We are looking among 11 crystals of space group Pmm2 that contain platinum for one with a minimum optical phonon frequency of 84.9 cm⁻¹, give or take 2.0 cm⁻¹. Each candidate is calculated separately with EAM in LAMMPS.

This table gives the known mean atomic mass for every candidate.

| candidate | mean atomic mass (u) |
|---|---|
| Fe3NiPdPt | 88.0 |
| FeCo2Pt | 92.2 |
| Co3Ni2Pt3 | 109.9 |
| Fe4Ni2PdPt | 80.3 |
| FeNi6Pt | 75.4 |
| Cu4Ag3Pt | 96.6 |
| AlCoNiPt | 84.9 |
| NiCu2Pt | 95.2 |
| FeCoNiPt | 92.1 |
| Fe2Ni2AuPt3 | 126.4 |
| Co2Ni3Pd2Pt | 87.7 |

Among crystals of space group Pmm2 that contain platinum, a higher mean atomic mass has mostly gone with a lower minimum optical phonon frequency in earlier results. That guides which candidate we try.

For AlCoNiPt, the first candidate, the minimum optical phonon frequency is 102.5 cm⁻¹. Above the target, so a higher mean atomic mass is next: Cu4Ag3Pt with 96.6 u. Result: 82.4 cm⁻¹. Fit a straight line to the last two results and the target falls at a mean atomic mass of roughly 95.1 u. We take NiCu2Pt, with 95.2 u, and get 85.0 cm⁻¹. The search stops with this crystal, since it is the one we were looking for.